**Screening crystals of space group R32 for a chosen value of band gap**

Using LDA in GPAW, we calculate the band gap of 11 crystals of space group R32 one at a time until one reaches 4.517 eV, within 0.200 eV.

The following table gives the mean nearest-neighbour distance of every candidate, as found in earlier calculations.

```json
[
  {"candidate": "Nb3V3Sn2", "mean nearest-neighbour distance (Å)": 2.5930},
  {"candidate": "Au5Sb", "mean nearest-neighbour distance (Å)": 2.8623},
  {"candidate": "B3PN2", "mean nearest-neighbour distance (Å)": 1.5202},
  {"candidate": "AlGaO3", "mean nearest-neighbour distance (Å)": 1.8982},
  {"candidate": "Au5Sn", "mean nearest-neighbour distance (Å)": 2.8875},
  {"candidate": "ScGaO3", "mean nearest-neighbour distance (Å)": 1.9852},
  {"candidate": "ScAlO3", "mean nearest-neighbour distance (Å)": 1.9391},
  {"candidate": "LaYAl2O6", "mean nearest-neighbour distance (Å)": 1.9683},
  {"candidate": "YInO3", "mean nearest-neighbour distance (Å)": 2.1520},
  {"candidate": "TaV2N3", "mean nearest-neighbour distance (Å)": 2.0730},
  {"candidate": "Ni3S2", "mean nearest-neighbour distance (Å)": 2.1941}
]
```

Since earlier results for crystals of space group R32 show that a larger mean nearest-neighbour distance mostly comes with a smaller band gap, we choose the next candidate with this in mind. Beginning with Au5Sb, we find a band gap of 0.000 eV. Since the result is below the target, we turn to a crystal with a smaller mean nearest-neighbour distance, namely ScAlO3 (1.9391 Å). It gives 4.418 eV. This crystal satisfies the target of 4.517 eV, which ends the search.